We ask which of 10 crystals that contain aluminium has a band gap of 2.20 eV, within 0.06 eV. The band gap is calculated with PBEsol in VASP 6.6.1, one candidate at a time. As a starting point, the following table gives the mean nearest-neighbour distance of each candidate, taken from earlier calculations.

| candidate | structure | mean nearest-neighbour distance (Å) |
|---|---|---|
| Al4Ga3InN8 | Pm | 1.9154 |
| AlAuS2 | P6_3/mmc | 2.3114 |
| Al2CO | R-3m | 1.9537 |
| AlGa2InAsP3 | Cm | 2.3875 |
| Al6Cu2Ru | Cmcm | 2.4971 |
| AlGa3Ag4Se8 | C2 | 2.4628 |
| AlGaTlP3 | P3m1 | 2.3935 |
| AlGeP | P3m1 | 2.3764 |
| Ti2Al5Co | P4/mmm | 2.6679 |
| Al8As7P | Pmm2 | 2.4373 |

Among crystals that contain aluminium, a larger mean nearest-neighbour distance has mostly gone together with a smaller band gap in earlier results, and the search makes use of this. A first calculation on AlGa2InAsP3 yields 1.22 eV. This is too low, so a crystal with a smaller mean nearest-neighbour distance is chosen next: Al2CO, with a mean nearest-neighbour distance of 1.9537 Å. It gives 0.60 eV. The value for Al2CO went away from the target rather than toward it. Clearly the mean nearest-neighbour distance is not the whole story, and the search continues. Being below the target, this result leads us to Al4Ga3InN8, which has a smaller mean nearest-neighbour distance of 1.9154 Å. The calculation returns 2.16 eV. The search thus ends with this crystal, which matches the target of 2.20 eV within the tolerance. In total it took three runs.